# Screening films with (11-20) faces for a target electron affinity

Which of 13 films with (11-20) faces has an electron affinity of 3.150 eV, within 0.090 eV? The candidates were calculated one at a time with PBE in VASP 6.6.1 to answer this. For each candidate, the band gap is already known from previous calculations and is shown below.

```
candidate,crystal structure,film,band gap (eV)
AlGaCu2O4(11-20),P-3m1,7.4 Å,0.9
AlGa2SbAs2(11-20),P3m1,4.2 Å,1.4
LiAlO2(11-20),R-3m,8.4 Å,3.5
Ge(11-20),P6_3/mmc,"6.0 Å, H-capped",1.9
ScAl2InN4(11-20),R-3m,6.2 Å,0.2
Cu3AuSO(11-20),R3m,6.6 Å,1.0
CaBe2CS(11-20),P3m1,6.9 Å,2.0
MgHg4S5(11-20),R3m,6.3 Å,1.2
SrSnSe2(11-20),R-3m,4.4 Å,2.1
SiGe5C2(11-20),–,"7 Å, Si at the surface",0.2
Mg2GeSe3(11-20),P-3m1,7.9 Å,1.2
Al3In2As3P2(11-20),R3m,6.2 Å,0.6
Al2Ga3Sb5(11-20),–,"9 Å, Sb at the surface",0.7
```

For films with (11-20) faces, previous results indicate that the electron affinity is mostly smaller when the band gap is larger, and the search made use of this.

For Al2Ga3Sb5(11-20), the first candidate, the calculated electron affinity is 3.949 eV.

Since the result lies above the target, the next candidate has a larger band gap. It is AlGa2SbAs2(11-20), at 1.4 eV, and it gives 3.761 eV.

Being too high, the result leads to CaBe2CS(11-20), a candidate with a larger band gap of 2.0 eV. Its calculation gives 1.538 eV.

A linear estimate from the two latest results places the target near a band gap of 1.6 eV, so Ge(11-20), whose band gap of 1.9 eV is the closest among those remaining, is next. It gives 3.127 eV.

This is the crystal the search was looking for, so no further candidates were examined.